To find a Fermi velocity of 3.74 ×10⁵ m/s, within 0.08 ×10⁵ m/s, among 8 crystals of space group R-3m that contain titanium, I ran PW91 calculations in GPAW for one candidate after another. Structural relaxation was carried out separately, with PBEsol, prior to these calculations. Each candidate's mean atomic mass, which was available beforehand, is given below.

| candidate | mean atomic mass (u) |
|---|---|
| TiCuO2 | 35.85 |
| TiTa3 | 147.68 |
| TiZn | 56.62 |
| NaTiO2 | 25.71 |
| TiMo3 | 83.93 |
| TiW3 | 149.85 |
| LiTiO2 | 21.70 |
| HfTi | 113.18 |

Earlier results for crystals of space group R-3m that contain titanium show that those with a higher mean atomic mass mostly also have a higher Fermi velocity, and this is used to guide the choice of candidates.

1. Starting with TiCuO2, the result is 2.97 ×10⁵ m/s.
2. The value is too low. Moving to a higher mean atomic mass, the next candidate was TiMo3, with 83.93 u, and it gave 5.38 ×10⁵ m/s.
3. A linear estimate from the last two points places the target near a mean atomic mass of 51.21 u. The closest remaining candidate is TiZn, at 56.62 u, which yielded 3.67 ×10⁵ m/s.

That matches the target of 3.74 ×10⁵ m/s, so this crystal is the one looked for.